Finding the biaxial strain in the (001) plane that gives TaNbN (Cm) a chosen volume per atom

For TaNbN (Cm), we search for the biaxial strain in the (001) plane that brings the volume per atom to 13.9 Å³, accepting any result within 0.1 Å³. All runs use PBEsol in Quantum ESPRESSO 7.5. Runs are available at 0, +1.5, +3 and +4.5 % and at no other settings.

At 0 %, the starting point, the calculation yields 13.1 Å³.

The value obtained so far is too low. Since stretching a crystal usually gives it more volume, the next run uses +1.5 %, which gives 13.4 Å³.

Drawing a straight line through the last two points puts the target near +4.0 %. We run the closest available setting, +4.5 %, and obtain 13.8 Å³.

The result is close enough to the target of 13.9 Å³, and no further runs are needed.